Calculations with MACE-MPA-0 in MACE were used to locate the share of P replaced by Bi at which the density of SrSbP (P4/nmm) came to 6.4 g/cm³, within 0.1 g/cm³. Only the settings 0, 25, 50, 75 and 100 % were available for the calculations.

At 25 %, the initial run resulted in 5.0 g/cm³.

With the value below the target and only one run available, the direction was unknown. A second run at 0 % gave 4.5 g/cm³.

A straight line through the last two runs reached the target at about 95 %. The nearest available setting, 100 %, gave 6.4 g/cm³.

With this value within the tolerance, the search ended.